The question is which of 11 crystals that contain cadmium has a minimum optical phonon frequency of 32.4 cm⁻¹, within 3.0 cm⁻¹. It is answered by calculating the minimum optical phonon frequency of the candidates one by one, with rev-vdW-DF2 in VASP.

For each candidate, the bulk modulus has been calculated before. The values are as follows.

\begin{tabular}{lr}
\hline
candidate & bulk modulus (GPa) \\
\hline
CdGeSe (P3m1) & 36.3 \\
CdPb2Br6 (P3m1) & 16.5 \\
CdFeO2 (P4/mmm) & 127.6 \\
CdPb2Cl6 (P3m1) & 19.0 \\
CdPbBr4 (P2/m) & 17.3 \\
Cd3H4O5 (P-3m1) & 51.7 \\
Mg2CdSnO4 (Pm) & 99.6 \\
MgCdO2 (P4/nmm) & 141.5 \\
CdPb2I6 (P3m1) & 14.9 \\
CdPbCl4 (P2/m) & 19.6 \\
Al2CdSnO6 (P-3m1) & 92.0 \\
\hline
\end{tabular}

The choice of candidates can be guided by earlier results for crystals that contain cadmium. In those, the minimum optical phonon frequency was mostly higher when the bulk modulus was higher.

1. The first candidate is CdFeO2, for which a minimum optical phonon frequency of 98.2 cm⁻¹ is obtained.
2. This result is too high, so a crystal with a lower bulk modulus is chosen next: CdGeSe, whose bulk modulus is 36.3 GPa. It gives 87.2 cm⁻¹.
3. The value is too high. The next candidate is therefore CdPb2I6, whose bulk modulus of 14.9 GPa is lower, and 15.0 cm⁻¹ is found for it.
4. A linear estimate from the last two results gives a bulk modulus of about 20.1 GPa for the target. Among those left, CdPbCl4 is nearest with 19.6 GPa. It gives 34.5 cm⁻¹.

The target, 32.4 cm⁻¹, is met within the tolerance, so the search ends with this crystal after four runs.